Of 9 crystals of space group Imm2, which reaches a bulk modulus of 66 GPa (tolerance 6 GPa)? Each candidate is calculated in turn with PBE in CP2K. Known volume per atom per candidate, taken from previous calculations:

<table>
<tr><th>candidate</th><th>volume per atom (Å³)</th></tr>
<tr><td>SiGe2</td><td>22.7</td></tr>
<tr><td>TiMoN2</td><td>9.9</td></tr>
<tr><td>ZrSi2Ge2C</td><td>19.1</td></tr>
<tr><td>TaNbP2</td><td>16.0</td></tr>
<tr><td>GaIn2Sb2As</td><td>32.2</td></tr>
<tr><td>AlGaInN3</td><td>12.8</td></tr>
<tr><td>Ge9Pb</td><td>25.8</td></tr>
<tr><td>Al2GaSb2As</td><td>28.1</td></tr>
<tr><td>In3SbAs2</td><td>32.1</td></tr>
</table>

The choice of candidate relies on earlier results for crystals of space group Imm2, in which a larger volume per atom mostly came with a lower bulk modulus.

1. The first candidate, In3SbAs2, gives 44 GPa.
2. Since the value is below the target, Al2GaSb2As follows, with its smaller volume per atom of 28.1 Å³. It gives 52 GPa.
3. Linear estimate from the last two results: volume per atom about 21.1 Å³. Closest remaining candidate SiGe2 (22.7 Å³) gives 69 GPa.

This crystal meets the target within tolerance, found after three runs. End of search.